The biaxial strain in the (0001) plane at which the in-plane stress of SiO2 (P3_221) comes to 1.5 GPa, within 0.2 GPa, is sought. Calculations were performed with non-SCC DFTB in DFTB+. No settings other than -2, -1, +1 and +2 % were considered in the calculations.

A first run is made at -2 %. It gives -1.7 GPa. The next run used +1 %, which gave 0.7 GPa. This setting was chosen on the side indicated by physics, since more stretching needs more tensile stress and the preceding value was too low. The last two runs, joined by a straight line, place the target at about +2.0 %. At +2 %, the nearest setting available, 1.4 GPa is obtained. This value lies within the tolerance, so the search was concluded after three runs.